## On the share of In replaced by Al required for a given volume per atom of GaInAs2 (P3m1)

The question is at which share of In replaced by Al the volume per atom of GaInAs2 (P3m1) reaches 26.72 Å³, within 0.20 Å³. I approached it with PBE calculations in the unnamed plane-wave code. Calculations can only be run at the following settings: 0, 25, 50, 75 and 100 %.

At 100 %, the calculation gives 23.60 Å³. Since the starting point was an extreme setting and the result was too low, the search can only move in one direction. The next candidate is 75 %, and it yields 24.29 Å³. The direction was correct but the step too short, so I went on to 50 %, which gave 25.04 Å³.

Going further in the same direction, at 25 %, the result was 25.83 Å³. The last step went the right way but not far enough, so the next run was at 0 %, further on. It gave 26.65 Å³. This agrees with 26.72 Å³ within the tolerance, so no further runs are needed.